# Screening of crystals that contain selenium for a target minimum direct gap

From a set of 14 crystals that contain selenium, a crystal with a minimum direct gap of 0.914 eV, within 0.030 eV, is to be found by successive PBE+D3(BJ) calculations with GPAW 26.7.0.

Earlier calculations provide the volume per atom of every candidate, and these values are collected below.

```
candidate    structure  volume per atom (Å³)
WTeSe              R3m                21.950
Se5S                C2                24.139
Al2Ga5InSe8       P3m1                25.142
WMo3Se7S          P3m1                19.385
W4SeS7              Cm                17.703
Mo3Se2S4            P1                18.051
Mo2TeSeS2           Cm                19.249
WTeSe           P6_3mc                21.802
HgPbTeSe        P6_3mc                35.012
WSeS               R3m                18.479
Sn2SeS3         Pmc2_1                23.343
WMo3TeSe7         P3m1                20.213
ZnBeTeSe          P3m1                22.133
Zr2SeS3             Cm                22.198
```

In previous results for crystals that contain selenium, the volume per atom and the minimum direct gap tend to move in opposite directions, so a larger volume per atom is taken to indicate a smaller minimum direct gap when candidates are selected.

Mo2TeSeS2 is calculated first and gives 1.232 eV.

The value exceeds the target, so a candidate with a larger volume per atom is chosen. For Sn2SeS3 (23.343 Å³), 0.860 eV is obtained.

The target is estimated at a volume per atom of about 22.749 Å³ by a straight line through the last two points, and Zr2SeS3, with 22.198 Å³, is the closest remaining choice. It gives 0.427 eV.

The result for Zr2SeS3 moves away from the target, contrary to the rule of thumb, indicating that volume per atom alone does not determine the outcome. The search is continued. As the result is too low, WMo3Se7S is calculated next, its volume per atom of 19.385 Å³ being smaller. It yields 0.931 eV.

This result is within the tolerance, so this crystal was identified as the one sought.